**Searching films with (010) faces that contain tin for a target surface energy**

Among 12 films with (010) faces that contain tin, one with a surface energy of 1.072 J/m² (tolerance 0.040 J/m²) is sought. Each candidate is calculated separately, PBEsol in VASP. The table lists the mean nearest-neighbour distance of each candidate, taken from earlier calculations.

| candidate | crystal structure | film | mean nearest-neighbour distance (Å) |
|---|---|---|---|
| Y2AlSi2Sn(010) | C2/m | 8.3 Å | 2.723 |
| CuAuSn8(010) | C222 | 11.6 Å | 2.736 |
| SnPb2TeSe2(010) | Immm | 13.1 Å | 2.907 |
| HfSnO4(010) | Cmmm | 13.6 Å | 2.017 |
| Ca2SnO4(010) | Pbam | 14.5 Å | 2.137 |
| HfZn2SnO6(010) | P2_1/c | 8.0 Å | 1.956 |
| GeSn2N4(010) | P2_1/m | 6.6 Å | 1.887 |
| InAg2Sn(010) | P2_1/m | 9.8 Å | 2.865 |
| SnSiO4(010) | Pc | 5.3 Å | 1.691 |
| CuAg2Sn(010) | P2_1/m | 6.9 Å | 2.731 |
| SnS(010) | Pnma | 4.0 Å | 2.553 |
| Ni2CuSn(010) | Ama2 | 9.2 Å | 2.484 |

Earlier results for films with (010) faces that contain tin show that those with a larger mean nearest-neighbour distance mostly have a lower surface energy. This guides the choice of the next candidate.

The search starts at GeSn2N4(010), which gives a surface energy of 1.643 J/m². To bring the value down, Ni2CuSn(010) is chosen for its larger mean nearest-neighbour distance (2.484 Å). Result: 1.422 J/m². Too high, so a crystal with a larger mean nearest-neighbour distance is next: InAg2Sn(010) (mean nearest-neighbour distance 2.865 Å). It gives 0.589 J/m². Linear estimate: target near mean nearest-neighbour distance 2.644 Å. Y2AlSi2Sn(010), at 2.723 Å, is closest among those left and gives 1.053 J/m². This crystal is the one that was looked for, and the search ends.